The task is to find, among 12 crystals of four elements, one with a c-axis lattice thermal conductivity at 300 K of 12.8 W/(m K) to within 1.0 W/(m K). I run PET-MAD-S 1.6 in UPET 0.3.1 for one candidate after another. Earlier calculations provide the transverse speed of sound for all candidates, as follows.

| candidate | structure | transverse speed of sound (km/s) |
|---|---|---|
| ZrHfGe2O8 | I-4 | 3.71 |
| Ba3HfSn2O9 | P-3m1 | 3.71 |
| Al3GaInAs5 | R3m | 2.86 |
| Zn3Hg3Se2S4 | P3m1 | 1.78 |
| Al2BSbP2 | P3m1 | 3.89 |
| Al3GaInSb5 | R3m | 2.29 |
| LiAlGeO4 | I-4 | 3.33 |
| YAl2InN4 | I-4 | 3.61 |
| Cd2HgSeS2 | I-4m2 | 1.53 |
| B3SbAsP | P3m1 | 4.68 |
| In5SbAsP3 | R3m | 2.25 |
| MgZn2SeS2 | I-4m2 | 2.71 |

I choose the next candidate using a trend seen earlier for crystals of four elements: where the transverse speed of sound is higher, the c-axis lattice thermal conductivity at 300 K is mostly higher as well.

The search begins with Al3GaInSb5. Its c-axis lattice thermal conductivity at 300 K is 11.3 W/(m K).

Below the target. A crystal with a higher transverse speed of sound comes next, MgZn2SeS2 with 2.71 km/s, giving 11.5 W/(m K).

Too low, so I move to a higher transverse speed of sound and pick Al3GaInAs5 (2.86 km/s). The result is 12.7 W/(m K).

With this crystal the search is complete after three runs.